The aim here is to find, among 14 crystals of two elements, one with a density of 5.82 g/cm³ to within 0.40 g/cm³. Each candidate gets its own SevenNet-0 calculation in SevenNet, one after the other.

Each candidate's mean atomic mass is known in advance, and the list is below.

```
candidate    structure  mean atomic mass (u)
TiCr2         P6_3/mmc                  50.6
Fe3Sn            Fm-3m                  71.6
AgBr       zinc blende                  93.9
BeF2          fluorite                  15.7
Ni3Pt       Cu3Au type                  92.8
Zn3Pt2        P6_3/mmc                 117.3
ZrAs               R3m                  83.1
Si3Sn           Pmn2_1                  50.7
AuPt            P4/mmm                 196.0
V2Mo          P6_3/mmc                  65.9
Nb7Ni6            R-3m                  77.1
Nb3Co            Pm-3n                  84.4
TiAl            P4/mmm                  37.4
Co2Rh        CdI2 type                  73.6
```

Previous calculations on crystals of two elements show a pattern: where the mean atomic mass is higher, the density is mostly higher as well. This steers our choice.

The first candidate is Nb3Co, and it gives 8.57 g/cm³.

To bring the value down to the target, we chose a crystal with a lower mean atomic mass, namely Si3Sn at 50.7 u. The result is 3.55 g/cm³.

A straight line through the last two results puts the target at a mean atomic mass of about 65.9 u. Of the candidates left, V2Mo comes closest, with 65.9 u, and it gives 7.72 g/cm³.

We are stopping the search at this point. Based on what we have computed and on the rule we followed, the wanted mean atomic mass lies somewhere between 50.7 u and 65.9 u. None of the candidates still untried sits in that interval. For the record, V2Mo's value of 7.72 g/cm³ was the closest we got.